Search over pressure for a target density of Ag3Au3Sn2 (Pmm2)

This search looks for the pressure that gives Ag3Au3Sn2 (Pmm2) a density of 13.452 g/cm³, within 0.090 g/cm³. All runs use PBEsol in VASP. The available settings are 0, 2.5, 5 and 10 GPa. No others can be run.

At 0 GPa, the first calculation gives 12.704 g/cm³.

Pressure raises the density. The value so far is too low. So 2.5 GPa is tried next. It gives 12.999 g/cm³.

The last two points on a straight line give about 6.3 GPa for the target. The run goes to 5 GPa, the nearest option, and gives 13.259 g/cm³.

Right direction, too short a step. Next: 10 GPa. Result: 13.728 g/cm³.

The target 13.452 g/cm³ lies between the results for 5 GPa and 10 GPa. These two are neighbours among the available settings. Both results are outside the tolerance. The closest is 5 GPa, at 13.259 g/cm³. Linear interpolation puts the target at about 7.1 GPa.